Which of 10 crystals of three elements has a shear modulus of 39.09 GPa, within 6.00 GPa? To answer this, the shear modulus was calculated for one candidate at a time with vdW-DF2 in VASP. From earlier calculations, the volume per atom is already known for every candidate. These values are collected below.

| candidate | structure | volume per atom (Å³) |
|---|---|---|
| MnCoF6 | R-3 | 12.426 |
| Si7SnC8 | F-43m | 11.593 |
| MnNiF6 | R-3 | 12.046 |
| Mg4SeO3 | Pm-3m | 13.236 |
| Si7GeC8 | F-43m | 11.086 |
| SeCO | R3m | 24.436 |
| LiBS2 | I-42d | 15.407 |
| Ti2CoW | P4/mmm | 15.470 |
| Si7PbC8 | F-43m | 11.840 |
| CSO | R3m | 21.598 |

The choice of candidates was guided by earlier results for crystals of three elements, in which those with a larger volume per atom mostly show a lower shear modulus. The search opens with SeCO, whose shear modulus comes out at 3.96 GPa. Since the value is below the target, the next choice is CSO, whose volume per atom is smaller at 21.598 Å³. The result is 3.88 GPa. With CSO, the result departs from the target instead of approaching it, so the volume per atom cannot be the only factor. Since the value falls short, a candidate with a smaller volume per atom comes next. That is LiBS2 (15.407 Å³), which gives 40.83 GPa. This matches 39.09 GPa within the tolerance, and the search ends with this crystal.